## Setting the biaxial strain in the (0001) plane for a target density in FeSbO3 (R3c)

Calculations with PBEsol in Quantum ESPRESSO are used to find the biaxial strain in the (0001) plane at which the density of FeSbO3 (R3c) comes to 6.09 g/cm³, within 0.01 g/cm³. The available runs cover -0.5, 0, +0.5 and +1 % and nothing in between.

We start at 0 % and obtain 6.07 g/cm³. So far the result is too low, and stretching a crystal usually lowers its density. That points the search toward -0.5 %, where the value becomes 6.12 g/cm³. No setting reaches the target of 6.09 g/cm³. It lies between the results for the neighbouring settings -0.5 % and 0 %, but neither is within the tolerance. The closer of the two is 0 %, with 6.07 g/cm³, and a straight line between the two results meets the target at about -0.20 %.